Among 9 crystals of space group Imm2, the search looks for one with a band gap of 0.90 eV (within 0.10 eV). Each candidate is calculated separately with SCAN in VASP. The geometries were not relaxed with the method used for the values here, but with r2SCAN. The table below lists the mean atomic mass of each candidate, which was known before the search began.

\begin{tabular}{lr}
\hline
candidate & mean atomic mass (u) \\
\hline
GaIn4Sb4As & 109.1 \\
LaSc3S6 & 46.6 \\
CoNi3RuSi10 & 41.1 \\
LaSc3O6 & 37.0 \\
LaSc3Se6 & 74.8 \\
P3N5 & 20.4 \\
In3SbAsP & 95.4 \\
Al5AsP4 & 33.4 \\
Al3SbN2 & 38.5 \\
\hline
\end{tabular}

Within crystals of space group Imm2, previous results show an opposite trend between the two properties: as the mean atomic mass increases, the band gap mostly decreases. The next candidate is chosen with this in mind. Al5AsP4 is calculated first, with a result of 1.75 eV. Too high, so the next choice is LaSc3S6, whose mean atomic mass is higher (46.6 u). The result is 1.39 eV. Drawing a straight line through the last two points gives a mean atomic mass of roughly 64.6 u for the target, and the nearest remaining candidate, LaSc3Se6 (74.8 u), yields 1.01 eV. To bring the result down, the search picks a crystal with a higher mean atomic mass: In3SbAsP (95.4 u). It gives 0.00 eV. The search ends here without a match. Judging by the results so far and by the rule that guided the search, the wanted crystal should have a mean atomic mass between 74.8 u and 95.4 u, but none of the untried candidates lies in that range. The closest result was that of LaSc3Se6, at 1.01 eV.